This search targets a band gap of 7.12 eV, within 0.01 eV, for CaMgF4 (Cmmm), varying the strain along [100] under uniaxial stress. All runs use TPSS in Quantum ESPRESSO. Prior to these calculations, the structures were relaxed with PBE. Calculations are available only at the following settings: 0, +1.2, +2.4 and +3.6 %.

The first run, at +1.2 %, gives 7.19 eV. Being too high, and with the direction not yet known from one run, the result calls for a second run at 0 %. This gives 7.22 eV.

A linear estimate based on the last two runs points to about +4.0 %, and the nearest available setting, +3.6 %, yields 7.12 eV. This is within the tolerance, and the search was stopped after three runs.